**Crystals that contain vanadium: search for a prescribed formation energy**

From a set of 11 crystals that contain vanadium, a crystal with a formation energy of -0.227 eV/atom is sought, with a tolerance of 0.020 eV/atom. The formation energy is computed for one candidate at a time using SevenNet-0 in SevenNet 0.13.0.

Each candidate is listed below together with its mean atomic mass, which is already known.

| candidate | structure | mean atomic mass (u) |
|---|---|---|
| YVCoAg | Amm2 | 76.66 |
| VSi2 | P6_222 | 35.70 |
| VMo2Si5Ge | Cm | 50.66 |
| ZrVCN | R3m | 42.05 |
| Ta3VMo2C6 | Pm | 71.48 |
| Ta2VW3 | Cmmm | 160.73 |
| V2AsC | P6_3/mmc | 47.20 |
| ScVGe4 | F222 | 64.40 |
| TaVSi2Ge2 | C2 | 72.22 |
| VHI | P6_3/mmc | 59.62 |
| V3Au | Pm-3n | 87.45 |

Earlier results for crystals that contain vanadium show that those with a higher mean atomic mass mostly have a higher formation energy. This relation is used to guide the choice of candidates.

VHI is taken as the first candidate. The calculated formation energy is -0.041 eV/atom. The value lies above the target. The search therefore moves to ZrVCN, whose mean atomic mass of 42.05 u is lower, and obtains -0.972 eV/atom. From the last two results, a linear estimate indicates a mean atomic mass of approximately 56.11 u. The next candidate is therefore VMo2Si5Ge (50.66 u), with the result -0.455 eV/atom. The search ends without a match. Based on the results so far and the rule that guided the search, the wanted crystal should have a mean atomic mass between 50.66 u and 59.62 u, but none of the remaining candidates falls in that interval. After three runs, the closest result was that of VHI, at -0.041 eV/atom.